### Mean nearest-neighbour distance of GeC (P3m1) and the pressure required for a given value

The mean nearest-neighbour distance of GeC (P3m1) is to be brought to 1.9375 Å, within 0.0030 Å, by adjusting the pressure. Each run is a GFN1-xTB calculation in tblite 0.8.0. The settings open to calculation are restricted to 0, 5, 10 and 20 GPa.

Starting at 0 GPa, one obtains 2.0044 Å.

The value so far is too high. Since pressure usually brings the atoms closer together, the next setting is 10 GPa, which gives 1.9679 Å.

A straight line through the last two runs reaches the target at about 18.3 GPa. The nearest available setting, 20 GPa, gives 1.9390 Å.

The result meets the target within the tolerance, and the search stops here, after three runs.